Search for the biaxial strain in the (001) plane that gives NaI (rock salt) a target electronic permittivity

The search concerns NaI (rock salt): which biaxial strain in the (001) plane gives an electronic permittivity of 3.484, within 0.005? It is carried out with PBEsol in VASP 6.6.1. The available settings are limited to -1.2, 0, +1.2 and +2.4 %.

First, +1.2 % is tried, giving 3.450. The value is too low, and the direction to go is not yet clear. A second run at 0 % gives 3.484. This is within the tolerance of the target, and the search ends.